The aim is to find the pressure at which the density of Al2GaB3N6 (Amm2) reaches 3.155 g/cm³, within 0.010 g/cm³. Calculations with PBE+D3(BJ) in VASP answer this. The available runs cover the settings 0, 1, 2, 3 and 4 GPa. No other setting can be run.

At 0 GPa, the result is 2.921 g/cm³. The last result was too low. The correction follows from the fact that pressure raises the density. The next run was made at 1 GPa. This gave 3.011 g/cm³. A linear estimate from the last two results points to about 2.6 GPa. The run at 3 GPa, the closest available setting, gives 3.150 g/cm³. With this result, the target of 3.155 g/cm³ is met within the tolerance. The search is complete.